### Ge2CSO (Cc): finding the share of Ge replaced by Si that gives a chosen mean nearest-neighbour distance

For Ge2CSO (Cc), the mean nearest-neighbour distance depends on the share of Ge replaced by Si. Runs with PBE in GPAW are used to find where it equals 1.8235 Å, within 0.0060 Å. Only the settings 0, 25, 50, 75 and 100 % can be computed.

The search starts at 0 %, where the value is 1.9294 Å. The opening run sat at one end of the range of settings. Its value is too high. This leaves only the settings on one side. The search continues with 50 %, which yields 1.8276 Å. The result falls within the tolerance around the target. The search is complete after two runs.